One candidate at a time, the Fermi velocity of 11 crystals of space group P-3m1 is calculated with PBE+SOC in FLEUR until one comes to 2.977 ×10⁵ m/s within 0.100 ×10⁵ m/s. Each structure had first been relaxed with PBE. Known values of mean atomic mass for all candidates are as follows.

| candidate | mean atomic mass (u) |
|---|---|
| TiMoN2 | 42.96 |
| ZrMoN2 | 53.80 |
| WMoN2 | 76.95 |
| VMoN2 | 43.73 |
| NbMoN2 | 54.22 |
| TaMoN2 | 76.23 |
| FeMoP2 | 53.44 |
| RuMoN2 | 56.26 |
| HfMoN2 | 75.61 |
| ReMoP2 | 86.03 |
| HfMoP2 | 84.10 |

Earlier results for crystals of space group P-3m1 show that those with a higher mean atomic mass mostly have a higher Fermi velocity, which guides the choice.

Starting with RuMoN2, the calculated Fermi velocity is 3.622 ×10⁵ m/s. Above target. Next is FeMoP2, whose mean atomic mass is lower, at 53.44 u. It returns 2.945 ×10⁵ m/s. The result is close enough to the target, and the search among crystals stops here.